For CdPtF6 (R-3), the minimum direct gap depends on the biaxial strain in the (0001) plane. We look for the setting that gives 5.520 eV, within 0.005 eV, using r2SCAN0 in VASP 6.6.1. These results rest on structures relaxed with PBEsol, which is another method than the one used here. Runs can only be made at -2.4, -1.2, 0, +1.2 and +2.4 %.

Our first run is at −1.2 %. It yields 5.569 eV.

Too high. Since one run gives no direction, the next run is at −2.4 %, and it yields 5.592 eV.

Drawing a straight line through the last two results, we expect the target near +1.4 %. We run at +1.2 %, the closest setting available, and obtain 5.521 eV.

That value is near enough to the target, so we stop after three runs.